Which of 13 crystals that contain nitrogen has a band gap of 4.6 eV, within 0.2 eV, is settled here by calculating the candidates one after another with PBE in ABINIT.

Values of the mean nearest-neighbour distance, known from earlier calculations, are collected below for all candidates.

<table>
<tr><th>candidate</th><th>structure</th><th>mean nearest-neighbour distance (Å)</th></tr>
<tr><td>B2PN</td><td>P3m1</td><td>1.70</td></tr>
<tr><td>YN</td><td>WC type</td><td>2.47</td></tr>
<tr><td>ScAlInN3</td><td>P3m1</td><td>2.19</td></tr>
<tr><td>NbN</td><td>zinc blende</td><td>2.06</td></tr>
<tr><td>ZrHf2CN2</td><td>P3m1</td><td>2.27</td></tr>
<tr><td>AlN</td><td>WC type</td><td>2.09</td></tr>
<tr><td>Ti2Si2SN4O</td><td>Cm</td><td>1.80</td></tr>
<tr><td>Ti2CN</td><td>Pmm2</td><td>2.18</td></tr>
<tr><td>BN</td><td>zinc blende</td><td>1.57</td></tr>
<tr><td>Si3N4</td><td>P6_3/m</td><td>1.74</td></tr>
<tr><td>Al6PN5</td><td>P31m</td><td>1.94</td></tr>
<tr><td>AlIn3N4</td><td>Pmm2</td><td>2.04</td></tr>
<tr><td>ScAl5N6</td><td>R3</td><td>1.92</td></tr>
</table>

As earlier results for crystals that contain nitrogen show, those with a larger mean nearest-neighbour distance tend to have a smaller band gap, which serves as a guide in choosing candidates.

For NbN, the first candidate, the band gap comes out as 0.0 eV. With the value too low, BN follows, having a smaller mean nearest-neighbour distance of 1.57 Å. It gives 4.5 eV. This crystal is therefore the one that was sought.